At what share of C replaced by P does the lattice parameter c of TaSiC2 (P3m1) come to 5.8885 Å, within 0.0200 Å? To answer this, we ran calculations with PET-OMAD-S in UPET at a sequence of settings. The set of settings we were able to run comprises 0, 5.56, 12.5 and 25 % and nothing else.

We began at 0 % and obtained 5.5151 Å. Since the first result was too low and had come from a setting at the edge of the range, every remaining candidate lay on a single side of it. The search moved to 5.56 %, and this run gave 5.5442 Å. Because the last step was too short, we took the next one further in the same direction, to 12.5 %, and obtained 5.5809 Å.

The direction was right but the step was too small, so the following run went further, to 25 %, where we found 5.9010 Å. The result matches the target of 5.8885 Å within the tolerance, and with four runs made the search was finished. Exactly 5.8885 Å would, on interpolating between the runs, be reached at about 24.51 %.

To close this part of the report, the table below sets out each run in the order in which it was made.

| share replaced (%) | c (Å) |
|---|---|
| 0 | 5.5151 |
| 5.56 | 5.5442 |
| 12.5 | 5.5809 |
| 25 | 5.9010 |